Cu3Au (Cu3Au type): reaching a target density by varying the pressure

For Cu3Au (Cu3Au type), the pressure is changed until the density comes to 12.60 g/cm³, within 0.04 g/cm³. Method: EAM. Program: LAMMPS 22 Jul 2025. Runs are available only at 0, 4, 8, 12 and 16 GPa.

The search starts at 16 GPa. The result is 13.11 g/cm³. The value so far is too high. Since pressure raises the density, the next setting is 8 GPa. It gives 12.77 g/cm³. A straight line through the two latest runs meets the target at about 4.0 GPa. At 4 GPa, the nearest setting, the run gives 12.58 g/cm³. That is close enough to 12.60 g/cm³. Search done after three runs.